Determination of the biaxial strain in the (0001) plane that yields a target in-plane stress in SnPbSeS (R3m)

For SnPbSeS (R3m), the biaxial strain in the (0001) plane is sought that yields an in-plane stress of −0.945 GPa, with a tolerance of 0.100 GPa. Answers are obtained from PBEsol calculations carried out with Quantum ESPRESSO. Runs could be performed exclusively at -1.6, -0.8, +0.8 and +1.6 %, and no intermediate settings were considered.

We begin at −1.6 %, which gives −1.316 GPa.

The value obtained so far is too low. Since more stretching needs more tensile stress, the next run used −0.8 %, which gave −0.647 GPa. The search concludes without a suitable setting. Between the neighbouring settings −1.6 % and −0.8 % the result passes through the target of −0.945 GPa, yet neither value is within the tolerance. Of the two, −0.8 % comes closest, with −0.647 GPa, and a linear estimate places the target at roughly −1.16 %.